At which shear strain between [010] and [001] does the mean nearest-neighbour distance of Co3Rh2Ir (Cm) reach 2.4864 Å, within 0.0020 Å? Calculations with PBEsol in the unnamed code answer this. Calculations are available only at 0, +2.25, +4.5 and +6.75 %.

The search starts at 0 %. This gives 2.5266 Å. A result that is too high at an extreme setting leaves settings on one side only. The search therefore continued with +2.25 %. This run gave 2.5161 Å. A linear estimate from the last two runs puts the target near +8.6 %. The closest setting is +6.75 %, which gives 2.4857 Å. The result lies within the tolerance. No further runs were needed.

The following table summarizes the runs. Their order is the order in which they were made.

| strain (%) | mean nearest-neighbour distance (Å) |
|---|---|
| 0 | 2.5266 |
| 2.25 | 2.5161 |
| 6.75 | 2.4857 |